Pressure required for a target band gap in PbSb2O6 (P-31m)

For PbSb2O6 (P-31m), runs with PBE in VASP were used to locate the pressure that gives a band gap of 1.85 eV ± 0.01 eV. Results exist for the settings 0, 1.5, 3, 4.5 and 6 GPa only. Intermediate settings were not computed.

The first run, at 1.5 GPa, gives 1.92 eV. As the result exceeds the target and its dependence is not yet known, a further run is made at 0 GPa. It gives 1.94 eV. A straight line through the last two runs reaches the target at about 6.7 GPa. The nearest available setting is 6 GPa, which gives 1.85 eV. The result is close enough to 1.85 eV, so no further runs are needed. The search took three runs.

All of the runs described in this section appear in the table below, ordered as they were performed.

| pressure (GPa) | band gap (eV) |
|---|---|
| 1.5 | 1.92 |
| 0 | 1.94 |
| 6 | 1.85 |